**Finding the pressure that gives Y2SeO2 (I4/mmm) the wanted mean nearest-neighbour distance**

Our question is this: which pressure brings the mean nearest-neighbour distance of Y2SeO2 (I4/mmm) to 2.3951 Å, to within 0.0020 Å? To find out, we run calculations with PBEsol in Quantum ESPRESSO. Only the settings 0, 1.5, 3 and 6 GPa can be used for the runs, so we have to pick from this list.

The calculation at 0 GPa comes first and gives 2.4138 Å. Our result is too high, so we need to move the setting. We know that pressure usually brings the atoms closer together. That points us to 3 GPa, which gives 2.3947 Å. That is close enough to the target of 2.3951 Å, so the search stops here after two runs. Interpolating between the runs, the value would be exactly 2.3951 Å at about 2.94 GPa.